The task is to find which of 9 crystals of three elements has a shear modulus of 115.89 GPa, within 3.00 GPa. The shear modulus is calculated for one candidate at a time, with PET-OMat-S in UPET.

From earlier calculations, the mean nearest-neighbour distance of each candidate is already known, and the values are listed below.

\begin{tabular}{lrr}
\hline
candidate & structure & mean nearest-neighbour distance (Å) \\
\hline
ZrMnC & I-4m2 & 2.086 \\
Al2GaN3 & I-4m2 & 1.915 \\
LaCo2Si & R-3m & 2.488 \\
Al4AsP3 & Pm & 2.393 \\
NiSnN2 & P3m1 & 2.021 \\
GaAuBi2 & P3m1 & 2.795 \\
ScPd7As2 & I4/mmm & 2.596 \\
CoSiGe & half-Heusler & 2.388 \\
HfTi2C3 & P-3m1 & 2.212 \\
\hline
\end{tabular}

For crystals of three elements, earlier results indicate that the mean nearest-neighbour distance and the shear modulus mostly move in opposite directions, with a larger mean nearest-neighbour distance going with a lower shear modulus. We let this guide the search.

The search starts with LaCo2Si, for which the result is 32.06 GPa.

The value is too low. A smaller mean nearest-neighbour distance should help, so we take NiSnN2, whose mean nearest-neighbour distance is 2.021 Å, and obtain 34.71 GPa.

Since the result is below the target, we turn to a crystal with a smaller mean nearest-neighbour distance, namely Al2GaN3 (1.915 Å). It gives 117.58 GPa.

This is the crystal we were looking for, so the search ends here after three runs.